The task is to bring the volume per atom of Ti3WO8 (C222) to 12.328 Å³, within 0.090 Å³, by changing the share of Ti replaced by Hf. Each run is a PBEsol calculation in VASP 6.6.1. Only a fixed set of settings can be used. These are 0, 33.3, 66.7 and 100 %.

Our first calculation is at 0 %. It yields 11.676 Å³. The first setting lies at the end of the range. Its value is too low. So the search continues on the one side that is left, with 33.3 %. This gives 12.319 Å³. It is within the tolerance. So two runs were enough to reach the target.